## Setting the lattice parameter a of Si4Ge3Sn4C5 (Pm) by adjusting the share of Sn replaced by Pb

This section determines the share of Sn replaced by Pb for which Si4Ge3Sn4C5 (Pm) attains a lattice parameter a of 6.3654 Å, to within 0.0200 Å, using r2SCAN calculations in the unnamed code. For this question, the available settings are 0, 25, 50, 75 and 100 %. Runs at any setting in between cannot be made.

As a starting point, a run at 50 % yields 6.5309 Å. With the value above the target and only one run available, it is not clear in which direction to proceed, so the setting is tried at 75 % as well. This gives 6.6394 Å. The result moved away from the target rather than towards it. A run on the other side, at 0 %, gives 6.3641 Å. This result lies close enough to the target, so no further runs are needed. If the results are interpolated, the setting for exactly 6.3654 Å comes out at roughly 0.4 %.

All runs described in this section appear in the following table, listed in the sequence in which they were made.

```
share replaced (%),a (Å)
50,6.5309
75,6.6394
0,6.3641
```